A crystal with a Fermi velocity of 3.7 ×10⁵ m/s, within a tolerance of 0.3 ×10⁵ m/s, is sought among 12 crystals of space group I4/mmm that contain palladium. Calculations are performed one crystal at a time, with PBEsol in SIESTA.

The volume per atom of each candidate is known from earlier calculations and is listed below.

| candidate | volume per atom (Å³) |
|---|---|
| Hf2Pd | 18.777 |
| Pd3Pt | 14.526 |
| TlPd3 | 16.233 |
| CuPd3 | 13.743 |
| FeCo2Pd | 11.801 |
| Pd2Pt | 14.595 |
| InCuPd2 | 15.074 |
| AuPd3 | 15.048 |
| Au2Pd | 16.311 |
| Zr2Pd | 19.423 |
| Co2Pd | 11.930 |
| NbPd3 | 14.966 |

Earlier results for crystals of space group I4/mmm that contain palladium show that those with a larger volume per atom mostly have a higher Fermi velocity. This is used to guide the choice of candidates.

Starting with Hf2Pd, a value of 4.8 ×10⁵ m/s was obtained. As the last result is too high, Au2Pd, with a smaller volume per atom (16.311 Å³), was calculated next and gave 9.5 ×10⁵ m/s. Against the expected trend, Au2Pd moved the value further from the target. Factors other than the volume per atom therefore play a part, and the search goes on. To bring the value down, the search moved to a smaller volume per atom: FeCo2Pd, with 11.801 Å³, gave 3.2 ×10⁵ m/s. A linear estimate from the last two points places the target near a volume per atom of 12.159 Å³. The closest remaining candidate is Co2Pd, at 11.930 Å³, which yielded 3.7 ×10⁵ m/s. The result lies within the tolerance, and the crystal is taken as the one that was looked for.